The in-plane stress of AgAu2Sn (P-6m2) as a function of biaxial strain in the (0001) plane

The aim of this series is to determine at which biaxial strain in the (0001) plane the in-plane stress of AgAu2Sn (P-6m2) reaches 2.24 GPa, within 0.20 GPa. Calculations with PET-OMAD-S in UPET are used to answer this. Runs are possible at -2, -1, +1 and +2 % and at no other settings.

The initial run was made at +1 % and produced 1.05 GPa. The value obtained so far is too low. Since more stretching needs more tensile stress, the next run was made at +2 %, which gives 2.16 GPa. The search is therefore complete, having required two runs in total.